The aim is to find the share of Cl replaced by Br at which the formation energy of TiCl4 (C2/c) reaches -1.77 eV/atom, within 0.02 eV/atom. Calculations with r2SCAN+D3(BJ) in VASP 6.6.1 answer this. Each calculation must use one of the settings 0, 25, 50, 75 and 100 %. Settings outside this list are not available.

Starting at 0 %, the calculation returns -1.86 eV/atom. The first run was made at an extreme setting. Its result was too low. This left only the settings on one side as candidates. The next choice was 25 %, which gave -1.78 eV/atom. With this result, the target of -1.77 eV/atom is met within the tolerance. The search is complete.